For HfSiC2 (P6_3mc), we look for the biaxial strain in the (0001) plane at which the minimum direct gap equals 0.913 eV within a tolerance of 0.020 eV. The answer is found by running PBEsol calculations in VASP at several settings. Calculations in this data set can be run only at -2.25, -1.5, -0.75 and 0 %, and no intermediate settings are available.

The first run, at 0 %, gives 1.048 eV. The search began at one end of the settings, where the result turned out too high. Only one direction was left open after that, and the following run, at -1.5 %, gave 0.782 eV. According to a linear estimate based on the last two runs, the target is reached at about -0.76 %. The nearest available setting is -0.75 %, where the result is 0.912 eV. The run at -0.75 % gives 0.912 eV, which meets the target of 0.913 eV. In all, three runs were needed.